**Crystals of space group Immm that contain carbon: screening by density**

This record asks which of 11 crystals of space group Immm that contain carbon has a density of 10.572 g/cm³, to within 0.400 g/cm³. The density is calculated for one candidate at a time with r2SCAN in the unnamed plane-wave code. The candidates and their previously known mean atomic mass are listed here.

```
candidate  mean atomic mass (u)
ZrHf2C3                    80.7
Ta6NbC7                    90.2
Hf3CN2                     95.9
HfTi2C3                    51.7
Ti3CN2                     30.6
Zr3CN2                     52.3
Ti2VC3                     30.5
HfTa6C7                    96.3
Ta3W2C5                    97.1
Ga3RuC4                    44.8
Mg3RuC4                    27.8
```

The choice was guided by earlier results for crystals of space group Immm that contain carbon: where the mean atomic mass is higher, the density is mostly higher as well.

First candidate: Mg3RuC4, 4.145 g/cm³. As the result falls short of the target, the next candidate has a higher mean atomic mass. ZrHf2C3 (80.7 u) yields 10.565 g/cm³. That matches 10.572 g/cm³ closely enough, so the search stops after two runs.